Finding the biaxial strain in the (001) plane at which GaInSbP (Pmm2) has a given mean nearest-neighbour distance

We want the mean nearest-neighbour distance of GaInSbP (Pmm2) to be 2.5394 Å, within 0.0020 Å. The question is which biaxial strain in the (001) plane gives this. Calculations with PBEsol in VASP 6.6.1 answer it. The runs can be done at -1, 0, +1 and +2 %. No other settings are possible.

The first run is at 0 %. It gives 2.5186 Å. We have a value that is too low. It is known that stretching a crystal usually moves its atoms apart. This points to +2 % as the next setting. That run gives 2.5389 Å. This is within the tolerance, so the search ends.